The runs below seek the pressure at which CdPbTeSe (R3m) has a maximum zone-centre phonon frequency without LO shift of 164.90 cm⁻¹, within 2.00 cm⁻¹. All of them were carried out with PET-OMat-S in UPET. Because runs are possible only at 0, 2, 4, 6 and 8 GPa, any setting outside this list lies beyond what the data set can address.

A first calculation at 0 GPa returns 126.83 cm⁻¹. The search began at one end of the settings, where the result turned out too low. Only one direction was left open after that, and the following run, at 2 GPa, gave 139.44 cm⁻¹. A straight line through the last two runs reaches the target at about 6.0 GPa. The nearest available setting is 6 GPa, and the run there gives 157.34 cm⁻¹. From a straight line through the previous two points, the target should lie at about 7.7 GPa. The run at 8 GPa, the closest setting available, returns 164.13 cm⁻¹. As this lies within the tolerance of the target, the search ended at this point.